This search looks for a crystal among 15 titanium vacancies in crystals that contain oxygen whose defect formation energy comes to 13.3 eV, to within 0.1 eV. Each is calculated in turn with MACE-MPA-0+D3(BJ) in MACE. For each candidate, outward shift of the neighbours is already known from earlier calculations:

```
candidate	crystal structure	defect	mean outward shift of neighbours (Å)
HfTi3O8	Cmmm	Ti vacancy (site 2 of 2), cell of 23 atoms	0.16
MgTi2CdO6	R3	Ti vacancy (site 2 of 2), cell of 39 atoms	0.22
ZrTi3O8	Cmmm	Ti vacancy (site 2 of 2), cell of 23 atoms	0.16
Sr3Ti2O7	I4/mmm	Ti vacancy, cell of 23 atoms	0.06
ZrTi2Pb3O9	Cmm2	Ti vacancy, cell of 29 atoms	0.49
Ba2ZrTiO6	Fm-3m	Ti vacancy, cell of 39 atoms	0.09
SrTiO3	Amm2	Ti vacancy, cell of 29 atoms	0.07
BaSrTi2O6	Cm	Ti vacancy (site 2 of 2), cell of 29 atoms	0.11
KLaTi2O6	Amm2	Ti vacancy, cell of 39 atoms	0.07
TiO2	P4_2/mnm	Ti vacancy, −1.2% biaxial strain in the (001) plane, cell of 23 atoms	0.26
Ti3GeO8	P2/m	Ti vacancy (site 1 of 2), cell of 47 atoms	0.11
Ba2TiO4	I4/mmm	Ti vacancy, cell of 34 atoms	0.25
ZrHfTi2O8	Cm	Ti vacancy (site 1 of 2), cell of 35 atoms	0.14
BaSr2Ti3O9	P-3m1	Ti vacancy (site 1 of 2), cell of 29 atoms	0.10
BaTiO3	P4mm	Ti vacancy, cell of 29 atoms	0.18
```

Among titanium vacancies in crystals that contain oxygen, earlier results link a larger outward shift of the neighbours to a lower defect formation energy in most cases. The search uses this to pick the next candidate.

The Ti vacancy in Sr3Ti2O7 is run first and gives 14.7 eV.

The result is above target, so the Ti vacancy in Ba2TiO4, with a larger outward shift of the neighbours of 0.25 Å, is next. It gives 13.6 eV.

Straight-line estimate for outward shift of the neighbours: 0.30 Å. Of the remaining crystals, the Ti vacancy in TiO2 (0.26 Å) comes closest. Result 13.3 eV.

Match found after three runs: this is the crystal that was sought.